Biaxial strain in the (001) plane at which TiZn (CsCl type) attains the wanted mean nearest-neighbour distance

The biaxial strain in the (001) plane at which the mean nearest-neighbour distance of TiZn (CsCl type) reaches 2.688 Å within 0.001 Å is sought. It is determined by PBEsol calculations with GPAW. Results can be obtained at -1.6, -0.8, 0, +0.8 and +1.6 % and at no intermediate or additional settings.

The calculation at 0 % yields 2.683 Å. It is known that stretching a crystal usually moves its atoms apart. With the current value too low, +0.8 % was therefore chosen next, and 2.689 Å was obtained. The target of 2.688 Å is thus met within the tolerance, and the search is concluded after two runs. Interpolation between the runs places exactly 2.688 Å at about +0.667 %.